For MgSiO3 (C2/c), the biaxial strain in the (001) plane giving a mean nearest-neighbour distance of 1.6813 Å (within 0.0005 Å) is determined by a series of rigid-ion Morse runs in LAMMPS. No settings other than -3, -1.5, 0, +1.5 and +3 % were considered in the runs.

At 0 %, the first run yields 1.6795 Å. It is known that stretching a crystal usually moves its atoms apart. As the current value is too low, +1.5 % is run next and gives 1.6814 Å.

The target of 1.6813 Å is met within the tolerance, and the search is stopped. For exactly 1.6813 Å, interpolation between the runs suggests a setting of about +1.42 %.